This search aimed to find the biaxial strain in the (001) plane that brings the strain normal to the plane of Co3Ni3Pt2 (P-4m2) to -2.0 %, within 0.2 %. All runs used LDA in VASP 6.6.1. Runs were only possible at -1.6, -0.8, +0.8 and +1.6 %.

The first run, at -0.8 %, gave 0.9 %. Because a crystal that is stretched in a plane usually gets thinner across it and the last result was too high, the next setting followed directly: +0.8 %. Its run gave -0.9 %. Drawing a straight line through the last two results put the target near +1.78 %. The closest setting we could use was +1.6 %. It gave -1.9 %. That result met the target of -2.0 %, and no further runs were made.